At what strain along [001] under uniaxial stress does the mean nearest-neighbour distance of TiSiGe (F222) reach 2.55 Å, within 0.01 Å? Calculations with PBE in VASP 6.6.1 were used to find out. Bear in mind that we can only look at -3, -2, -1 and 0 %, since those are the settings for which runs can be done here.

The search begins at 0 %, which gives 2.60 Å. The value so far is too high. Since stretching a crystal usually moves its atoms apart, the next setting to try is −2 %, which gives 2.57 Å. From the last two runs, a linear estimate places the target at about −3.3 %. At −3 %, the closest available setting, the result is 2.55 Å. The search is finished: the result lies within the tolerance, reached in three runs.